A screen of crystals that contain aluminium by band gap

Calculations with r2SCAN, run in VASP, are made one candidate at a time to find which of 10 crystals that contain aluminium reaches a band gap of 1.650 eV, within 0.200 eV. These calculations start from structures that had already been relaxed with PBE. Each candidate is listed here with its mean atomic mass, which needs no new calculation.

| candidate | mean atomic mass (u) |
|---|---|
| ZnAlInO4 (R3m) | 38.7 |
| LaAl2BiO6 (I-42m) | 49.8 |
| Nb2AlCoS2 (Pm) | 56.0 |
| HfTa2NbAl2Co6 (P3m1) | 86.7 |
| ZrAlIn2BO6 (R3m) | 41.3 |
| Al2GaInAsP3 (Pmm2) | 50.8 |
| Y2AlGaO6 (R-3) | 37.1 |
| LaAlO3 (I4/mcm) | 42.8 |
| LuScAl2O6 (I-42m) | 37.0 |
| Al4Ga4P7N (Cm) | 38.6 |

For crystals that contain aluminium, earlier results suggest that the mean atomic mass and the band gap tend to move in opposite directions. Candidates with a higher mean atomic mass are therefore expected to have a smaller band gap.

1. The search begins with Y2AlGaO6. Its band gap is 5.489 eV.
2. The result lies above the target. The next candidate therefore has a higher mean atomic mass: Nb2AlCoS2, at 56.0 u, which gives 0.000 eV.
3. The value falls short of the target, so the next choice is LaAlO3, whose mean atomic mass is lower at 42.8 u. Its result is 4.046 eV.
4. A linear estimate from the last two results places the target near a mean atomic mass of 50.6 u. The closest remaining candidate is Al2GaInAsP3 (50.8 u), which yields 1.737 eV.

This is the crystal that was sought, and no further candidates need to be checked.